I looked for the pressure at which GdYN2 (P-6m2) has a minimum optical phonon frequency of 151.54 cm⁻¹, allowing 0.20 cm⁻¹ either way, using PET-OMat-S in UPET. Only the settings 0, 5, 10 and 15 GPa can be run, and no values in between.

At 10 GPa, the first calculation gave 151.19 cm⁻¹. Since the value was too low and the direction was not yet known, I made a second run at 5 GPa, obtaining 146.43 cm⁻¹. The direction was wrong. A run on the other side, at 15 GPa, gave 151.63 cm⁻¹. With this result the target is met within the tolerance, after three runs.